### Screening crystals of space group I4_1/amd for a target entropy at 298 K

Among 11 crystals of space group I4_1/amd, one with an entropy at 298 K of 35.93 J/(K·mol of atoms), within 0.90 J/(K·mol of atoms), is sought. Calculations use PET-OMAD-S in UPET 0.3.1, one candidate per run.

Each candidate's mean atomic mass is known in advance:

```
candidate,mean atomic mass (u)
TiAl,37.42
Si,28.09
ZrSiO4,30.55
LuPO4,44.99
WB,97.33
CaWO4,47.99
CaCrO4,26.01
Ge2Sn,87.99
ScPO4,23.32
AlAg,67.43
SrSi2,47.93
```

Earlier results for crystals of space group I4_1/amd show that those with a higher mean atomic mass mostly have a higher entropy at 298 K. This guides the choice of the next candidate.

Candidate one, Ge2Sn, yields 38.24 J/(K·mol of atoms).

CaWO4 follows, chosen for its lower mean atomic mass of 47.99 u. Result: 24.02 J/(K·mol of atoms).

To raise the value, AlAg (mean atomic mass 67.43 u, so higher) is tried: 36.28 J/(K·mol of atoms).

That meets the target within the tolerance. This crystal is the one sought, and the search ends here.